I want the minimum direct gap of GaBP2 (P3m1) to come to 1.384 eV, within 0.005 eV, and I search for the pressure that achieves this with r2SCAN+rVV10 calculations in VASP. Runs are available at 0, 1.5, 3 and 6 GPa and at no other setting.

My first run, at 0 GPa, gives 1.326 eV. Because the first setting was already the last one available in its direction, a value that is too low leaves me with one side to search. I pick 1.5 GPa and obtain 1.356 eV. By a straight line through the two most recent points, the target lies at about 2.9 GPa. At 3 GPa, the closest setting I can use, I get 1.385 eV. The result lies within the tolerance, so I am done after three runs.